# Searching crystals that contain aluminium for a wanted transverse speed of sound

We look for a transverse speed of sound of 3.047 km/s, to within 0.040 km/s, among 10 crystals that contain aluminium, calculating the candidates one by one with MACE-MPA-0 in MACE.

For each candidate, the volume per atom is available from previous calculations and is listed below.

| candidate | structure | volume per atom (Å³) |
|---|---|---|
| AlGa2InS6 | Cm | 20.72 |
| Al3NiRhRu | P4mm | 13.09 |
| AlSb | Pa-3 | 27.78 |
| TaAlCoRh | P4mm | 13.90 |
| AlRu | NiAs type | 13.95 |
| Al4As3PO16 | I-4 | 17.22 |
| Sr2AlO4 | I4/mmm | 13.38 |
| AlGa2As2N | P3m1 | 18.78 |
| Hf4Al6AgAu | C2/m | 17.62 |
| AlGaAg2Se4 | I-4 | 25.60 |

Within crystals that contain aluminium, earlier results show the volumes per atom and transverse speeds of sound mostly moving in opposite directions, with a larger volume per atom usually meaning a lower transverse speed of sound. This is what guides our choice. Our first choice is Sr2AlO4. Its transverse speed of sound is 3.322 km/s. Too high, so we move to a larger volume per atom and try Al4As3PO16 (17.22 Å³). Its result is 2.784 km/s. The straight line through the last two results meets the target at a volume per atom of about 15.34 Å³, so AlRu, with 13.95 Å³, comes next. It gives 3.050 km/s. Its value matches the target of 3.047 km/s within the tolerance, so this is the crystal the search was meant to find.